Calculations with r2SCAN in VASP 6.6.1 are used to find out at which biaxial strain in the (100) plane the density of ZnCd2Se2S (Cm) equals 5.119 g/cm³, to within 0.009 g/cm³. The set of settings for which runs can be carried out is fixed to -2, -1, 0, +1 and +2 %.

At 0 %, the first calculation gives 5.197 g/cm³.

A result that is too high can be corrected with a known relation, namely that stretching a crystal usually lowers its density. Following it, the search continues at +2 %, which gives 5.114 g/cm³. That is close enough to the target of 5.119 g/cm³, and the search stops after two runs.